**Selecting from films that contain carbon by surface energy**

The aim is to find, among 11 films that contain carbon, one with a surface energy of 3.972 J/m², within 0.100 J/m². Candidates are calculated one after another with r2SCAN+D3(BJ) in the unnamed code. Previous calculations provide the mean nearest-neighbour distance for all candidates:

```
candidate        crystal structure    film  mean nearest-neighbour distance (Å)
RbSrCO3F(11-20)              P-6m2   7.9 Å                                1.836
SiC(100)                      C2/m   5.0 Å                                1.684
CO2(001)                  P4_12_12  12.7 Å                                1.338
ZnCN2(110)                   I-42d  12.4 Å                                1.396
CdCN2(11-20)                  R-3m   5.3 Å                                1.469
TiV2C2(11-20)                 R-3m   7.3 Å                                1.962
Ag2CO3(001)                 P2_1/m   4.9 Å                                1.554
Mg3RuC4(100)                  Immm   3.4 Å                                1.757
TaC(110)                 rock salt  11.0 Å                                2.171
TaNbC2(110)                 P4/mmm   6.7 Å                                2.156
HfTaNbC3(010)                 Imm2   4.5 Å                                2.165
```

Previous results for films that contain carbon suggest a link: a larger mean nearest-neighbour distance mostly comes with a higher surface energy. The choice of candidates follows this.

The first calculation, for CdCN2(11-20), gives 0.722 J/m².

Too low. The search moves to a larger mean nearest-neighbour distance and takes TaC(110) (2.171 Å). Its result is 3.932 J/m².

That settles it: this is the crystal that was looked for.